# NbSeS (Pm): lattice parameter c against share of Nb replaced by Bi

Which share of Nb replaced by Bi gives NbSeS (Pm) a lattice parameter c of 6.611 Å, within 0.004 Å? This is found by calculation, with r2SCAN+D3(BJ) in the unnamed plane-wave code. Calculations are limited to 0, 8.33, 12.5 and 25 %.

The first run, at 25 %, gives 6.622 Å. The first run used the setting at one end of the range, and its value was too high. Only settings on one side remain, so 8.33 % is next. It gives 6.583 Å. With the target between the results at 8.33 % and 25 %, the run at 12.5 % comes next and gives 6.611 Å. The result is within the tolerance. The search is complete after three runs.